Search among crystals of two elements for a target band gap

This search looks among 12 crystals of two elements for a band gap of 3.8 eV, within 0.2 eV, calculating one candidate at a time with TASK in VASP 6.6.1. HSE06 was used beforehand to relax the crystal structures.

The mean atomic mass of each candidate is already known and is listed below.

```
candidate,structure,mean atomic mass (u)
Mg3N2,P6_3/mmc,20.2
ZrO2,rutile,41.1
HfSe2,Pca2_1,112.1
BN,zinc blende,12.4
ZnS,P6_3mc,48.7
SnO2,Pa-3,50.2
MoO2,fluorite,42.6
SnO2,rutile,50.2
CaF2,fluorite,26.0
PbTe,NiAs type,167.4
CdSe,wurtzite,95.7
InBr,Cmcm,97.4
```

Guiding the choice here is a trend from earlier results for crystals of two elements, in which a higher mean atomic mass mostly comes with a smaller band gap.

1. First, SnO2 (rutile) is calculated, giving 2.7 eV.
2. Since the result is too low, CaF2 is chosen for its lower mean atomic mass (26.0 u). It gives 10.5 eV.
3. From a linear estimate through the last two results, the target lies near a mean atomic mass of 46.8 u. The closest remaining candidate is ZnS, at 48.7 u, giving 3.8 eV.

This is within the tolerance of the target, so this crystal is the one sought.